### Which biaxial strain in the (010) plane gives Sc2ZrAs2Se2 (Pmmm) the volume per atom we want

Take Sc2ZrAs2Se2 (Pmmm). Which biaxial strain in the (010) plane gives it a volume per atom of 23.2 Å³, to within 0.1 Å³? We'll find out by running PBEsol in VASP. Runs are possible at 0, +1.5, +3 and +4.5 %. That's the full list.

The first run is at +1.5 %, and it gives 22.5 Å³. So far the value is too low. We know that stretching a crystal usually gives it more volume. So the next setting is +4.5 %. It gives 23.6 Å³. A linear estimate from the last two runs says about +3.4 %. Closest available is +3 %. It gives 23.0 Å³. No setting hits the target. 23.2 Å³ falls between the results of +3 % and +4.5 %, which are neighbours. Both miss the tolerance. +3 % comes closest, at 23.0 Å³. Drawing a line between them, we would hit the target near +3.5 %.